The question here is which biaxial strain in the (001) plane gives Ti3SiO8 (C2/m) a minimum direct gap of 1.51 eV, within 0.01 eV. I calculated it with PBE in Quantum ESPRESSO 7.5. Runs are possible at -0.8, 0, +0.8 and +1.6 % and at no other settings.

First run: -0.8 %, result 1.57 eV. Since the starting setting was already an extreme one and the result was too high, I could only move in one direction. The next run, with 0 %, gives 1.51 eV. This lies within the tolerance, which ends the search after two runs.